### Density of ZnO (P4/mmm) as a function of biaxial strain in the (001) plane

At which biaxial strain in the (001) plane does the density of ZnO (P4/mmm) come to 4.47 g/cm³, within 0.02 g/cm³? Runs with rVV10 in the unnamed code were made to find out. Runs were possible only at the following settings: -2.4, -1.2, 0, +1.2 and +2.4 %.

The first run, at 0 %, gave 4.70 g/cm³.

So far the value had been too high. It is known that stretching a crystal usually lowers its density. On that basis +2.4 % was chosen next, and it gave 4.47 g/cm³.

This met the target of 4.47 g/cm³: at +2.4 %, the value was 4.47 g/cm³, after two runs.